Matching a wanted volume per atom within crystals with the rock-salt structure

Candidates come from a set of 13 crystals with the rock-salt structure, and PBEsol calculations in the unnamed plane-wave code give the volume per atom of each in turn until one reaches 41.45 Å³, within 0.70 Å³.

Below, each candidate appears with its known mean atomic mass.

| candidate | mean atomic mass (u) |
|---|---|
| ZnSe | 72.2 |
| TiN | 30.9 |
| YbSe | 126.0 |
| GaN | 41.9 |
| ZnO | 40.7 |
| InSb | 118.3 |
| AlRu | 64.0 |
| AgI | 117.4 |
| ZnS | 48.7 |
| LaS | 85.5 |
| BaTe | 132.5 |
| CaS | 36.1 |
| BiS | 120.5 |

For crystals with the rock-salt structure, earlier results indicate that the mean atomic mass and the volume per atom mostly rise together. The search therefore picks candidates by their mean atomic mass. We start with YbSe, which gives 23.52 Å³. Since the value is too low, the next choice is BaTe, with a higher mean atomic mass of 132.5 u. The calculation returns 41.81 Å³. This crystal is the one the search looks for, so the search ends here.